This record asks which of 9 crystals that contain indium has an effective hole mass of 0.57 mₑ, to within 0.03 mₑ. The effective hole mass is calculated for one candidate at a time with r2SCAN+D3(BJ) in GPAW. The crystal structures had been relaxed beforehand with r2SCAN, not with the method used for these calculations.

Values of band gap from earlier calculations are listed for every candidate below.

\begin{tabular}{lr}
\hline
candidate & band gap (eV) \\
\hline
GaIn3Cd2S8 (C2) & 1.377 \\
GaInCdS4 (Ama2) & 1.668 \\
AlGaIn2Sb4 (Cm) & 0.380 \\
Zn2Al3InO8 (R-3m) & 3.459 \\
AlGaIn2As4 (Cm) & 0.709 \\
Ga2In2SbAsP2 (Pm) & 0.345 \\
AlGa2In3P6 (Cm) & 1.406 \\
In5As3P2 (Imm2) & 0.406 \\
Ga3InCd2S8 (C2) & 1.516 \\
\hline
\end{tabular}

Earlier work on crystals that contain indium suggests that their band gaps and effective hole masses mostly rise together, a larger band gap going with a larger effective hole mass. That guided the selection here. Zn2Al3InO8 is calculated first and gives 1.77 mₑ. The value is above the target, so GaIn3Cd2S8 is chosen for its smaller band gap of 1.377 eV. Its result is 0.56 mₑ. The result lies within the tolerance, which makes this the crystal being looked for.